The question for SnSiO4 (Cmmm) is which strain along [100] under uniaxial stress puts its uniaxial stress at -1.89 GPa, allowing 0.40 GPa either way. We find out with PBE calculations in VASP. The settings available for the runs were -1, -0.5, +0.5 and +1 %, and no others.

The first run, at +1 %, gives 3.68 GPa. The value so far is too high. Since more stretching needs more tensile stress, the next setting should lie on the side that corrects this, so we try -0.5 %, which gives -1.91 GPa.

With this result inside the tolerance, we can stop the search. If we interpolate between the runs, a value of exactly -1.89 GPa would lie near -0.495 %.